This search looks for the biaxial strain in the (0001) plane that brings the minimum direct gap of Al2GaInO6 (R3) to 2.652 eV, to within 0.020 eV, using LDA in CP2K. The structures themselves were not optimized in this step but had already been relaxed with PBE. Because runs can only be performed at -2, -1, 0, +1 and +2 %, the question comes down to choosing among these settings.

The search begins at 0 %, where the result is 2.765 eV. The result lies above the target. To find out which way to go, a second run is made at -2 %, and it gives 2.942 eV. Fitting a straight line to the last two points puts the target near +1.3 %. At +1 %, the nearest setting available, the result is 2.657 eV. With that, the target of 2.652 eV is met within the tolerance, and three runs turned out to be enough.

For reference, all of these runs are collected here in the sequence in which they were made.

```
strain (%)  minimum direct gap (eV)
0                             2.765
-2                            2.942
1                             2.657
```